**Finding the biaxial strain in the (010) plane that gives MgCdF4 (Cmmm) a wanted in-plane stress**

Question: at what biaxial strain in the (010) plane is the in-plane stress of MgCdF4 (Cmmm) equal to 3.260 GPa, within 0.700 GPa? Method: PBEsol calculations with Quantum ESPRESSO 7.5. Only the settings -3, -1.5, +1.5 and +3 % are available for runs.

The first run, at −3 %, gives −8.557 GPa. So far the result is too low. We know that more stretching needs more tensile stress, so we move to −1.5 % and get −3.923 GPa. A linear estimate from the last two runs points to about +0.8 %, so we run at +1.5 %, the closest setting, and get 3.354 GPa. That is close enough to the target of 3.260 GPa, and we are done after three runs.